## Which of the crystals of space group Immm has the desired Debye temperature?

We search among 10 crystals of space group Immm for one whose Debye temperature equals 665 K to within 20 K. Each candidate is calculated in turn, using PBEsol in the unnamed plane-wave code. The following table gives the known mean atomic mass of each candidate.

```
candidate  mean atomic mass (u)
VNi2                         56
Sn3Se2S                      91
NbMo3                        95
Sc4AlN5                      28
Sc4InN5                      36
SrCa2O3                      36
Nb2CoSi2                     60
Ti2GeSnO8                    35
Sc4GaN5                      32
VCu2                         59
```

Since earlier results for crystals of space group Immm show that a higher mean atomic mass mostly goes with a lower Debye temperature, the mean atomic mass of each candidate serves as a guide in choosing which one to try.

We start with SrCa2O3, for which the calculation gives 355 K. Because the last value is too low, the next candidate should have a lower mean atomic mass. Sc4AlN5, at 28 u, is chosen and yields 917 K. A linear estimate from the last two results places the target at a mean atomic mass of roughly 32 u. Among those left, Sc4GaN5, with 32 u, is nearest, and its result is 807 K. Because the last value is too high, the next candidate should have a higher mean atomic mass. Ti2GeSnO8, at 35 u, is chosen and yields 666 K. This crystal is therefore the one the search was looking for.